The question is at which biaxial strain in the (0001) plane the density of ZrHf2Te3Se3 (P3m1) reaches 7.54 g/cm³, within 0.01 g/cm³. I answer it with PBE+D3(BJ) calculations in the unnamed plane-wave code. The set of settings I can compute is fixed to -1, -0.5, 0, +0.5 and +1 %, and no other setting can be checked.

At 0 %, the first calculation yields 7.42 g/cm³.

The result so far is too low. Since stretching a crystal usually lowers its density, I move to -0.5 %, which gives 7.48 g/cm³.

A straight line through the last two runs reaches the target at about -1.00 %. The nearest available setting is -1 %, which gives 7.54 g/cm³.

This is close enough to 7.54 g/cm³, so no further run is needed.